### Matching a wanted volume per atom within crystals of space group P6_3mc

Which of 11 crystals of space group P6_3mc has a volume per atom of 11.9 Å³, within 0.6 Å³? We answer this one candidate at a time. Each calculation uses revPBE in SIESTA.

The mean atomic mass is known for all candidates. The table gives it.

<table>
<tr><th>candidate</th><th>mean atomic mass (u)</th></tr>
<tr><td>VGaC2</td><td>36</td></tr>
<tr><td>HfSiC2</td><td>58</td></tr>
<tr><td>NbSiC2</td><td>36</td></tr>
<tr><td>PbS</td><td>120</td></tr>
<tr><td>TaSiC2</td><td>58</td></tr>
<tr><td>TiSiC2</td><td>25</td></tr>
<tr><td>SiC</td><td>20</td></tr>
<tr><td>ZrSiC2</td><td>36</td></tr>
<tr><td>Ti3NbO8</td><td>30</td></tr>
<tr><td>TaGaC2</td><td>69</td></tr>
<tr><td>HfGeO4</td><td>53</td></tr>
</table>

For crystals of space group P6_3mc, mean atomic masses and volumes per atom mostly rise together in earlier results. So a higher mean atomic mass points to a larger volume per atom. The choice follows this rule.

1. The search begins with VGaC2. It gives 12.6 Å³.
2. The value is too high. We choose Ti3NbO8, whose mean atomic mass is lower, at 30 u. It returns 12.2 Å³.

This matches the target of 11.9 Å³. The crystal sought is found after two runs.